### Dependence of the band gap of Ga2In2TeSe3 (P3m1) on biaxial strain in the (0001) plane

The question is which biaxial strain in the (0001) plane brings the band gap of Ga2In2TeSe3 (P3m1) to 0.73 eV, within 0.02 eV. It is answered by PBE+D3 calculations carried out with CP2K. The crystal structures had been relaxed with r2SCAN+D3(BJ) before these calculations. Runs are available at -2.4, -1.6, -0.8 and 0 % and at no intermediate or further settings.

The run at 0 % is the first and gives 0.29 eV. The first run used a setting at one end of the available range, and the result was too low. Only settings on one side are therefore left, and -0.8 % was run next. It gave 0.41 eV. A straight line through the last two runs reaches the target at about -2.93 %. The nearest available setting is -2.4 %, which gives 0.73 eV. This is within the tolerance, so the search ends after three runs.